Search over biaxial strain in the (001) plane for a chosen band gap of GeSnO4 (P2_1/c)

This search determined the biaxial strain in the (001) plane at which the band gap of GeSnO4 (P2_1/c) equalled 2.319 eV within 0.010 eV, using HSE06@PBE in GPAW. Before these calculations, all structures had been relaxed using PBE. Calculations could be carried out only at -0.8, 0, +0.8 and +1.6 %.

The run at 0 % came first and gave 2.472 eV.

With the result too high and no direction yet known, the next run was placed at +1.6 %. It gave 2.319 eV. This met the tolerance, and the search stopped after two runs.